Determination of the pressure at which NaNO2 (Imm2) attains a prescribed minimum direct gap

The pressure at which the minimum direct gap of NaNO2 (Imm2) attains 4.495 eV, to within 0.020 eV, is to be determined. For this purpose, calculations are carried out with HSE06@PBE using GPAW. The crystal structures had been relaxed beforehand with PBEsol. The settings open to calculation are restricted to 0, 2.5, 5 and 10 GPa.

The search is begun at 0 GPa, where 4.577 eV is obtained. A value that is too high was obtained in the first run, which used the end point of the range of settings. The remaining settings all lie on one side of it, and 5 GPa is taken next. It gives 4.408 eV.

A straight line through the last two runs reaches the target at about 2.4 GPa. The nearest available setting is 2.5 GPa, which gives 4.494 eV. With this result the target of 4.495 eV is reached within the tolerance, and the search is ended.